Using VASP with r2SCAN, the minimum direct gap was computed candidate by candidate to find which of 11 crystals that contain copper comes to 2.380 eV within 0.060 eV. Before these calculations, the structures had been relaxed with PBE. Below, the candidates are listed together with their mean atomic mass, which is known beforehand.

```
candidate      structure  mean atomic mass (u)
CuSbS2              C2/c                    62
ScCuSe2            I-42d                    67
GaCuO2          P6_3/mmc                    41
Cu2ZnSnS4         Pmn2_1                    55
AlGaCu2O4          P-3m1                    36
CuInS2             I-42d                    61
Cu2Te       antifluorite                    85
MgCuP               Pnma                    40
AlInCu2O4           C2/m                    42
BaCu2SnSe4          Ama2                    87
Cu2ZnSnS4            I-4                    55
```

In earlier results for crystals that contain copper, a higher mean atomic mass usually came with a smaller minimum direct gap. Candidates were selected with this in mind.

First in line is AlInCu2O4, yielding 1.328 eV. Below target. Next is AlGaCu2O4, chosen for its lower mean atomic mass (36 u), with the result 2.378 eV. This matches 2.380 eV within the tolerance, and the search ends with this crystal.